Which share of Ge replaced by Si puts the formation energy of NiPd2PtGe4 (Pm) at -0.630 eV/atom, within 0.008 eV/atom? Calculations with PBEsol in Quantum ESPRESSO 7.5 settle it. Runs are only available at 0, 25, 50, 75 and 100 %.

At 75 % the result is -0.590 eV/atom. Too high, but one run can't show which way to move. A second run at 50 %: -0.542 eV/atom. A linear estimate from the last two runs points to about 96 %, so I ran the nearest setting, 100 %: -0.629 eV/atom. Close enough to -0.630 eV/atom, so that ends the search after three runs.